## Finding the biaxial strain in the (001) plane at which Al2CuRh (P4/mmm) reaches a target in-plane stress

We look for the biaxial strain in the (001) plane that brings the in-plane stress of Al2CuRh (P4/mmm) to 1.4 GPa (tolerance 0.3 GPa), using PBE in VASP 6.6.1. Runs are possible only at -2, -1, +1 and +2 %.

The first run, at -2 %, gives -3.5 GPa.

Because more stretching needs more tensile stress, a value that is too low calls for a step toward +1 %. That run yields 1.6 GPa.

With this result inside the tolerance, the search ends. It takes two runs in all.

To reach 1.4 GPa exactly, interpolation suggests a setting of about +0.88 %.